How to search crystals of the WC type for a target density

Among 15 crystals of the WC type, we look for one whose density comes to 16.180 g/cm³, allowing 0.500 g/cm³ either way. We calculate the density with LAK in VASP, one crystal at a time. The following table gives the mean atomic mass of each candidate. These values are known before the search begins.

```
candidate  mean atomic mass (u)
MoP                       63.46
HfSe                     128.73
BeAl                      18.00
PtRu                     148.07
LiMg                      15.62
TaAl                     103.97
WP                       107.41
WN                        98.92
WC                        97.93
TaN                       97.48
FeCo                      57.39
ZrN                       52.62
VN                        32.47
HfS                      105.28
AlP                       28.98
```

Among crystals of the WC type, a higher mean atomic mass mostly goes together with a higher density, as earlier results show. This gives us a useful hint for choosing the next candidate. To begin, we calculate TaAl and obtain a density of 9.878 g/cm³. Since the value is too low, a crystal with a higher mean atomic mass is chosen next. This is HfSe, with 128.73 u, and it gives 10.791 g/cm³. Too low. So the next pick has a higher mean atomic mass. PtRu, with 148.07 u, gives 16.328 g/cm³. We can stop here: this crystal meets the target of 16.180 g/cm³.